At what biaxial strain in the (10-10) plane is the volume per atom of K4ZnBiAs (R3m) equal to 42.129 Å³, within 0.060 Å³? We settle this with PBE calculations in the unnamed plane-wave code. Keep in mind that the runs are limited to -1, -0.5, 0, +0.5 and +1 %.

At 0 %, the first result is 41.811 Å³. So far the result is too low. We know that stretching a crystal usually gives it more volume. That points us to +1 %, and this run gives 42.420 Å³.

A straight line through the last two runs reaches the target at about +0.52 %. The nearest available setting is +0.5 %, and it gives 42.114 Å³. The run at +0.5 % gives 42.114 Å³, close enough to 42.129 Å³, and we stop after three runs.